We have 11 films with (010) faces to choose from. We want one with an ionisation energy of 5.950 eV, give or take 0.050 eV. Each candidate is calculated in turn with r2SCAN in the unnamed code. We did not relax the structures with the same method. That step was done with PBE.

Here is the band gap of each candidate, as found in earlier calculations.

| candidate | crystal structure | film | band gap (eV) |
|---|---|---|---|
| In5As2P3(010) | Cm | 8.6 Å | 1.34 |
| YTaPb2O6(010) | Amm2 | 12.4 Å | 2.88 |
| Nb2Se3(010) | P2_1/m | 3.4 Å | 0.17 |
| AlGaIn3As3N2(010) | Cm | 7.8 Å | 1.01 |
| MgCd3O4(010) | Cm | 5.3 Å | 1.55 |
| ScAlGaN3(010) | C2/c | 4.6 Å | 1.08 |
| K2Au2GeSe4(010) | – | 10 Å, Se at the surface | 1.74 |
| Na3ScCl6(010) | P2_1/c | 14.4 Å | 3.79 |
| Al2Ga3SbAs4(010) | Imm2 | 4.1 Å | 1.42 |
| Mg3Zn4Cd2O9(010) | – | 15 Å, Cd at the surface | 1.30 |
| Mg3Zn4Co2O9(010) | – | 15 Å, Co at the surface | 0.74 |

Among films with (010) faces, a larger band gap mostly goes with a higher ionisation energy, according to earlier results. That helps us pick the next candidate. We begin with Mg3Zn4Co2O9(010) and get 5.314 eV. Too low. The next candidate should have a larger band gap. We choose MgCd3O4(010), whose band gap is 1.55 eV, and get 5.882 eV. Using a straight line through the last two results, we aim for a band gap near 1.65 eV. The best match left is K2Au2GeSe4(010), at 1.74 eV. It gives 5.330 eV. The result for K2Au2GeSe4(010) moved away from the target. That goes against the rule of thumb. So the band gap is not all that counts. The search goes on. We are below the target. So we look for a larger band gap. YTaPb2O6(010), at 2.88 eV, gives 5.957 eV. That is close enough to 5.950 eV. This crystal is the one we wanted.